### Matching a chosen density among crystals that contain cobalt: a worked exercise

Exercise: search 11 crystals that contain cobalt for a density of 8.3 g/cm³. The tolerance is 0.3 g/cm³. We calculate one candidate at a time with PBE in VASP 6.6.1. Each candidate's mean atomic mass is given below. These values are known before the search begins.

```
candidate      structure  mean atomic mass (u)
BaCoSO              Cmcm                 61.08
Fe3Co2Ni            P2/m                 57.35
GaCo4Ge3          Pmc2_1                 65.42
Co2RhIr             R-3m                103.25
Co2Ni3Cu              Cm                 59.58
MnCo9PtRu           P3m1                 73.46
Co3Ni3Mo2           P4mm                 68.10
YCoO3               P4mm                 39.17
TiTa2Co9           P-3m1                 78.35
Ti3CoSi8           Pm-3m                 35.60
CoNiPt6Si4Ge4         Cm                105.69
```

Earlier results for crystals that contain cobalt show a trend. Those with a higher mean atomic mass mostly have a higher density. We use this to guide the choice. A first calculation for BaCoSO yields a density of 5.2 g/cm³. This is too low. So we choose a crystal with a higher mean atomic mass: TiTa2Co9, with 78.35 u. It gives 11.0 g/cm³. A linear estimate from the last two results suggests a mean atomic mass of about 70.31 u. Among those left, Co3Ni3Mo2 is nearest, at 68.10 u. Its result is 9.6 g/cm³. Too high. Next comes GaCo4Ge3, with a lower mean atomic mass of 65.42 u. It yields 8.2 g/cm³. That is close enough to 8.3 g/cm³. This crystal is our answer.